# Selection of a crystal with a given minimum direct gap from crystals of space group C2/m

Among 10 crystals of space group C2/m, one with a minimum direct gap of 8.105 eV ± 0.300 eV is to be found. GLLB-SC calculations in GPAW 26.7.0 are made for one candidate at a time. Prior to these calculations, the structures were relaxed with PBE+D3(BJ). For each candidate, the mean atomic mass is known beforehand. These values are listed here.

| candidate | mean atomic mass (u) |
|---|---|
| ZrHfO4 | 56 |
| GaTe | 99 |
| ZrHf3S8 | 74 |
| ZnCdCl4 | 53 |
| W2TeSe3 | 122 |
| ZrHfSe4 | 98 |
| ZnPTe3 | 96 |
| YCl3 | 49 |
| W2Se3S | 106 |
| ZrHfS4 | 66 |

Among crystals of space group C2/m, a higher mean atomic mass has mostly been found together with a smaller minimum direct gap in earlier results. The choice of the next candidate was guided by this.

First, ZnPTe3 is tried, giving 0.820 eV.

The result is below the target. YCl3, whose mean atomic mass is lower (49 u), is calculated next, and 7.951 eV is obtained.

This crystal matches the target of 8.105 eV within the tolerance and is taken as the result of the search.